### Finding a target minimum direct gap among crystals that contain indium

We search 15 crystals that contain indium for a minimum direct gap of 2.658 eV, within 0.080 eV, calculating one candidate at a time with PBEsol in VASP.

The table lists the mean atomic mass of each candidate, which we already know.

```
candidate    structure  mean atomic mass (u)
Ga3InN4          I-42m                    48
Al3InN4         I4/mmm                    31
ScAlIn2N4         R-3m                    45
AlGaIn2O6        P-6m2                    42
Ga2InN3          I-4m2                    49
InCd2AgS4       Pmn2_1                    72
AlGa2In3N6        Amm2                    50
Y2InN3            Immm                    56
ScAlIn2O6          R-3                    40
InAg7O4           R-3m                    78
Al2In3As2P3       Imm2                    64
Zn2GaInO5     P6_3/mmc                    44
LiInH2F2           R3m                    27
Al4InP5            R3m                    38
YAl2In2N5        I-4m2                    44
```

The choice follows a trend seen in earlier results for crystals that contain indium. Those with a higher mean atomic mass mostly have a smaller minimum direct gap.

We start with Zn2GaInO5, whose minimum direct gap comes out at 1.212 eV. The value is too low. Next comes LiInH2F2, whose mean atomic mass of 27 u is lower, and it gives 2.697 eV. The result lies within the tolerance of the target, which makes this the crystal we seek.